The task here is to find the share of Pd replaced by Au at which the linear thermal expansion coefficient at 300 K of Pd (fcc) comes to 14.5 ×10⁻⁶/K, within 0.2 ×10⁻⁶/K. We answer it by calculation with PBEsol in Quantum ESPRESSO. Only a discrete set of settings can be examined here, namely 0, 25, 50, 75 and 100 %.

The first run, at 50 %, gives 11.3 ×10⁻⁶/K. The value is too low. Since one run alone does not show which way to go, we make a second at 0 %, which gives 10.3 ×10⁻⁶/K. The last step went the wrong way, so the next run is made on the other side, at 75 %. It gives 12.7 ×10⁻⁶/K. The direction was right but the distance too small. The next run, at 100 %, gives 14.4 ×10⁻⁶/K. With this result inside the tolerance, the search is complete. It took four runs.